Out of 15 crystals that contain cobalt, one is sought whose density equals 7.531 g/cm³ within 0.300 g/cm³. The density is computed candidate by candidate with PBEsol in VASP 6.6.1. The following table gives the known mean atomic mass of each candidate.

| candidate | structure | mean atomic mass (u) |
|---|---|---|
| CoPd2PtSi4 | Pm | 72.4 |
| CoNiCu | C2 | 60.4 |
| CoAg | R-3m | 83.4 |
| Co8Sb3As | P4mm | 76.0 |
| Al6CoNi4Pt | P4/mmm | 54.2 |
| FeCo2Au4 | R-3m | 137.4 |
| Co2Ni2SiGe | Pm | 56.0 |
| CdFeCo2 | P4/mmm | 71.5 |
| CoPd2Si6 | P-3m1 | 48.9 |
| ZrCo5NiSi6 | Cmm2 | 47.2 |
| CoPd2PtGe4 | Pm | 94.7 |
| AlCo2Pt | Pmmm | 85.0 |
| Co2NiPt | C2/m | 92.9 |
| CoNi6Pt | Fm-3m | 75.8 |
| Nb2Co9W | R3m | 75.0 |

Among crystals that contain cobalt, the mean atomic mass and the density mostly rise together, according to earlier results. The search uses this relation.

The calculation begins with ZrCo5NiSi6 and yields 6.661 g/cm³. This result is too low. A crystal with a higher mean atomic mass is taken next. This is Co2Ni2SiGe, with a mean atomic mass of 56.0 u, and it gives 8.574 g/cm³. Fitting a straight line through the last two results points to a mean atomic mass of about 51.2 u. CoPd2Si6 is the closest candidate left, at 48.9 u, and gives 5.583 g/cm³. A linear estimate from the last two results places the target near a mean atomic mass of 53.5 u. The closest remaining candidate is Al6CoNi4Pt, at 54.2 u. Its result is 7.450 g/cm³. With this result the sought crystal is found. The search is complete.